TiWCN (R3m): setting the Fermi velocity by means of pressure

At which pressure does TiWCN (R3m) attain a Fermi velocity of 6.31 ×10⁵ m/s, within a tolerance of 0.01 ×10⁵ m/s? Calculations with PBE in FLEUR are used to answer this. The geometries were taken from an earlier relaxation carried out with r2SCAN. The set of admissible settings is restricted to 0, 3, 6 and 12 GPa.

Starting at 0 GPa, the value obtained is 6.18 ×10⁵ m/s. At the extreme setting used first, the computed value is too low. The remaining settings lie on a single side, and 6 GPa is taken next. It gives 6.31 ×10⁵ m/s. This is sufficiently close to 6.31 ×10⁵ m/s, and the search concludes at this point.